**Tuning the strain normal to the plane of CuPd5As2P2 (Fmm2) by biaxial strain in the (010) plane**

For CuPd5As2P2 (Fmm2), I need the biaxial strain in the (010) plane that brings the strain normal to the plane to -4.2 %, within 0.4 %. The runs use PET-OMat-S in UPET. The available settings are -2.4, -1.2, +1.2 and +2.4 %, and nothing in between.

The first run, at +1.2 %, gives -2.1 %. Current result: too high. Because a crystal that is stretched in a plane usually gets thinner across it, the next setting is +2.4 %. It gives -4.3 %. This result is within the tolerance, so no further runs are needed. By interpolation, I estimate -4.2 % at about +2.35 %.